At which biaxial strain in the (0001) plane does the density of ZnCdSeS (P3m1) reach 5.00 g/cm³, within 0.01 g/cm³? Calculations with PBEsol in VASP answer this. The choice of setting is limited to -0.75, 0, +0.75 and +1.5 %.

We begin at 0 % and get 5.09 g/cm³. So far the value is too high. Since stretching a crystal usually lowers its density, we move to +0.75 %. The result is 5.05 g/cm³. A straight line through the last two runs reaches the target at about +1.69 %. The nearest available setting is +1.5 %. It gives 5.00 g/cm³. This meets the target 5.00 g/cm³. No further runs are needed.